## The longitudinal speed of sound of crystals that contain nitrogen: looking for a match

Among 14 crystals that contain nitrogen, we are looking for one whose longitudinal speed of sound is 5.933 km/s, to within 0.090 km/s. Each candidate is calculated in turn with PBEsol in the unnamed plane-wave code. Earlier calculations provide the volume per atom of every candidate, as listed here.

```
candidate    structure  volume per atom (Å³)
ScAlIn2N4           Cm                13.766
MoN           P6_3/mmc                 9.809
Zr2HfC2N          P3m1                12.301
Ta5Mo3N8          Amm2                10.220
ZrCrN2           P-3m1                10.384
LaHfN2            R-3m                13.974
ScInN2            R-3m                11.843
ZrHf3N4           Pmmm                11.505
ZrGeN2          P4/mmm                11.813
MgHf4ZnI2N6     I4/mmm                14.691
Hf2TiTaN4        I-4m2                10.683
ZrNb2CN2          P3m1                11.136
Al2Ga2InN5        Imm2                11.736
HfNbN             P3m1                14.214
```

We can use what earlier results tell us about crystals that contain nitrogen. In these, the ones with a larger volume per atom mostly have a lower longitudinal speed of sound, and this steers the search.

We begin with ZrHf3N4, which gives 6.401 km/s. We are too high, which points to a crystal with a larger volume per atom. With 12.301 Å³, Zr2HfC2N fits, and it gives 7.464 km/s. Here the rule of thumb did not hold, since Zr2HfC2N moved the result away from the target. The volume per atom is only part of the picture, and the search continues. We are too high, which points to a crystal with a larger volume per atom. With 14.691 Å³, MgHf4ZnI2N6 fits, and it gives 4.725 km/s. Joining the last two results with a straight line points to a volume per atom of about 13.637 Å³. Among the remaining crystals, ScAlIn2N4 is closest with 13.766 Å³. It yields 6.473 km/s. A linear estimate from the last two results suggests a volume per atom of roughly 14.052 Å³. LaHfN2, with 13.974 Å³, is the nearest candidate left, and its result is 5.979 km/s. That makes this crystal the one we wanted, and the search is done.